The question is at which pressure the density of WMo3Te8 (Pm) reaches 9.5 g/cm³, within 0.1 g/cm³. We answer it with PBE+D3(BJ) calculations in GPAW. In this protocol, the allowed settings are fixed to 0, 2, 4 and 8 GPa. Intermediate settings cannot be run.

At 0 GPa, the first calculation gives 8.5 g/cm³. Known from physics: pressure raises the density. With the current value too low, the search moves to 4 GPa and obtains 9.1 g/cm³.

A straight line through the last two runs reaches the target at about 6.7 GPa. The nearest available setting is 8 GPa, which gives 9.5 g/cm³. Since this value is within the tolerance, we stop here, after three runs.